Which of 15 crystals with the Heusler structure that contain antimony reaches a lattice parameter a of 6.7627 Å, within 0.0800 Å? We compute candidates one by one using PBEsol in Quantum ESPRESSO 7.5.

The mean atomic mass is already known for every candidate:

```
candidate  mean atomic mass (u)
TiNi2Sb                    71.8
Sr2AuSb                   123.5
Ca2AuSb                    99.7
HfNi2Sb                   104.4
Mg2AgSb                    69.6
MgNi2Sb                    65.9
Ba2AgSb                   126.1
NaAg2Sb                    90.1
NaLi2Sb                    39.7
Ba2AuSb                   148.3
Ca2AgSb                    77.4
MnNi2Sb                    73.5
InNi2Sb                    88.5
ZrNi2Sb                    82.6
ScNi2Sb                    71.0
```

Earlier results for crystals with the Heusler structure that contain antimony show that those with a higher mean atomic mass mostly have a larger lattice parameter a. This guides the choice of candidates. We begin the search at ScNi2Sb, which yields 6.1711 Å. Since the value is too low, we try NaAg2Sb, which has a higher mean atomic mass (90.1 u). Result: 6.8385 Å. This is the crystal we want, and the search ends.